I searched 11 crystals that contain tantalum for one with a mean nearest-neighbour distance of 2.6524 Å, allowing 0.0300 Å either way. The mean nearest-neighbour distance of each candidate came from a separate PBEsol calculation in VASP. For each candidate, the mean atomic mass is already known, as listed below.

| candidate | mean atomic mass (u) |
|---|---|
| Ta2NbMo3 (P4/mmm) | 124 |
| Sr2ZrTaO6 (P4/mmm) | 54 |
| Ta3Nb (Fm-3m) | 159 |
| TaNbGa6 (C2/m) | 87 |
| TaNbP4 (Cm) | 66 |
| TaVFe2 (P4/mmm) | 86 |
| Lu2MgTa (Heusler) | 139 |
| TiTa2VSi8 (Cm) | 57 |
| TaSbN2O (Fmmm) | 69 |
| TaCuTe3 (Amm2) | 125 |
| TaNbCr2O8 (Imm2) | 42 |

The choice is guided by earlier results for crystals that contain tantalum: in those, a higher mean atomic mass mostly came with a larger mean nearest-neighbour distance.

Starting with Sr2ZrTaO6, the calculated mean nearest-neighbour distance is 2.1922 Å.

Too low, so the next choice is a crystal whose mean atomic mass is higher. That is Ta2NbMo3, at 124 u, and it comes out at 2.7661 Å.

This is more than the target, which points toward a lower mean atomic mass. TaNbGa6, with 87 u, gives 2.6682 Å.

This crystal is the answer, since its result is within the tolerance of the target.